Calculations with PET-OMAD-S in UPET 0.3.1 are used to find out which biaxial strain in the (0001) plane brings the density of GaInAs2 (R3m) to 5.515 g/cm³, to within 0.006 g/cm³. Only a fixed set of settings is available for the runs, namely -1.5, -1, -0.5 and 0 %.

Starting at 0 %, the calculated value is 5.441 g/cm³. The current result is too low. From physics it is known that stretching a crystal usually lowers its density. Following this, the next run used −1 % and gave 5.519 g/cm³.

With this value inside the tolerance, the search is finished. Interpolation between the runs gives about −0.949 % as the setting for exactly 5.515 g/cm³.